## Screening crystals of two elements for a given refractive index

Among 8 crystals of two elements, one with a refractive index of 1.81, within 0.02, is sought. Candidates are calculated one at a time with RPBE+D3 in VASP 6.6.1.

From earlier calculations, the minimum direct gap of every candidate is already known.

| candidate | structure | minimum direct gap (eV) |
|---|---|---|
| LiCl | NiAs type | 6.403 |
| Li2Se | antifluorite | 3.749 |
| Li2Te | antifluorite | 3.440 |
| AlP | zinc blende | 3.359 |
| LiI | NiAs type | 4.395 |
| LiBr | NiAs type | 5.054 |
| CdCl2 | R-3m | 3.716 |
| LiF | rock salt | 9.044 |

Earlier results for crystals of two elements link minimum direct gap and refractive index: where the minimum direct gap is larger, the refractive index is mostly lower. This rule guides the search.

1. First up is LiCl, with a result of 1.70.
2. That lies below the target. Choosing a smaller minimum direct gap leads to LiI, at 4.395 eV, which gives 2.02.
3. The last two results, joined by a straight line, suggest a minimum direct gap of about 5.713 eV. Among the remaining crystals, LiBr at 5.054 eV is closest. It gives 1.83.

It is therefore the crystal that was sought, and no further candidates need checking.